# A target mean nearest-neighbour distance among crystals of space group P2

The search asks which of 12 crystals of space group P2 has a mean nearest-neighbour distance of 2.55 Å, within 0.03 Å. The mean nearest-neighbour distance is calculated with MACE-MPA-0+D3(BJ) in MACE 0.3.16, one candidate at a time. Each candidate's mean atomic mass was already known, and these values are collected below.

```
candidate	mean atomic mass (u)
La2TaNbO8	56.64
Y2TaSbO8	50.71
TaNbIn2O8	52.62
ZrHfBr8	90.89
ZrSiO4	30.55
Ga8As5P3	64.08
TiSiO4	23.32
ZrTiGe2O8	34.36
HfSi2SnO8	40.11
HfSiO4	45.10
SiGeCO6	23.19
InCu3O2	56.24
```

In earlier results for crystals of space group P2, a larger mean nearest-neighbour distance mostly appears together with a higher mean atomic mass, and the search used this relation to decide which candidates to calculate.

A first calculation, for La2TaNbO8, returns 2.01 Å.

Being below the target, this calls for a higher mean atomic mass. The next candidate is therefore ZrHfBr8, whose mean atomic mass of 90.89 u leads to 2.55 Å.

This crystal is therefore the one the search was looking for, found after two runs.